### Finding a target effective hole mass among sheets that contain germanium

Among 10 sheets that contain germanium, one with an effective hole mass of 0.237 mₑ (tolerance 0.050 mₑ) is wanted. Candidates are calculated singly with rVV10 in the unnamed code.

Earlier calculations give the following values of band gap for the candidates.

| candidate | form | band gap (eV) |
|---|---|---|
| GeSnF4 | single layer | 3.9 |
| Ge2SeS | 3 layers | 1.1 |
| GeBiTe3 | single layer | 0.9 |
| GeS | 2 layers | 1.6 |
| GeSnSeS | single layer | 1.3 |
| InGeTe3 | single layer | 0.7 |
| MgGeSn2O4 | 2 layers | 1.5 |
| TiGeTe6 | single layer | 0.4 |
| GeSe | single layer | 1.2 |
| Ge3As2P | single layer | 1.4 |

Previous results for sheets that contain germanium show band gap and effective hole mass rising together in most cases, with a larger band gap usually paired with a larger effective hole mass. This guides the selection.

First, MgGeSn2O4 is calculated, giving an effective hole mass of 1.558 mₑ.

Too high. The next candidate, InGeTe3, has a smaller band gap of 0.7 eV and gives 0.228 mₑ.

With this result, the sought crystal is found and the search is complete.